# Finding the biaxial strain in the (001) plane that gives Cr3B4 (Immm) a chosen density of states near the Fermi level

The biaxial strain in the (001) plane is adjusted until the density of states near the Fermi level of Cr3B4 (Immm) lies within 0.005 states/eV per atom of 0.741 states/eV per atom. Each run uses PBE as implemented in GPAW 26.7.0. Each calculation must use one of the settings -1, 0, +1 and +2 %. Settings outside this list are not available.

The first run, at 0 %, gives 0.669 states/eV per atom. Since the value is too low and one run gives no direction, the next run is at +2 %. It yields 0.742 states/eV per atom. This result lies within the tolerance, so the search ends here. An interpolation between the runs places the exact value of 0.741 states/eV per atom at about +1.97 %.